# ZrCdB2O6 (R-3): finding the right biaxial strain in the (0001) plane for a target volume per atom

Take ZrCdB2O6 (R-3). Which biaxial strain in the (0001) plane gives it a volume per atom of 11.261 Å³, to within 0.010 Å³? We'll find out by running PBE in VASP. The choices are -1, 0, +1 and +2 %. Those are the only settings we can run.

Start with 0 %. It comes out at 11.348 Å³. The last value was too high. We know stretching a crystal usually gives it more volume. That tells us the side to search. -1 % is next, and it gives 11.264 Å³. That is within the tolerance. We stop here.